## Searching crystals that contain molybdenum for one with the wanted density

I went looking among 11 crystals that contain molybdenum for one with a density of 9.015 g/cm³ (tolerance 0.200 g/cm³), running VASP with r2SCAN on one candidate after another. For guidance I used the known mean atomic mass of each candidate, given in this table.

| candidate | structure | mean atomic mass (u) |
|---|---|---|
| MgMoN2 | P3m1 | 37.1 |
| Ta2MoCN2 | Amm2 | 83.0 |
| RuMoCN | P6_3mc | 55.8 |
| AgPtW3Mo3 | Pmmm | 142.8 |
| Ti3MoSi3Ge | Pmm2 | 49.6 |
| HfW2Mo3C6 | P3m1 | 75.5 |
| NbMo2N3 | P6_3/mmc | 54.5 |
| Ti3Mo2C2N3 | R3m | 40.2 |
| NbMoC | P4/nmm | 67.0 |
| Zr4MoC5 | R-3m | 52.1 |
| VMo3N4 | P2/m | 49.4 |

Among crystals that contain molybdenum, a higher mean atomic mass has mostly gone with a higher density in earlier results. I let that steer which candidate to try.

I began with HfW2Mo3C6 and found a density of 11.657 g/cm³. That was too high. I tried VMo3N4 next, with a mean atomic mass of 49.4 u, which is lower, and found 8.467 g/cm³. A linear estimate from the two latest results gives a mean atomic mass near 53.9 u. I picked NbMo2N3, whose mean atomic mass of 54.5 u is closest, and found 8.811 g/cm³. Too low. Next I took RuMoCN, whose mean atomic mass is higher (55.8 u), and got 8.934 g/cm³. So this one fits, and I did not need to look further.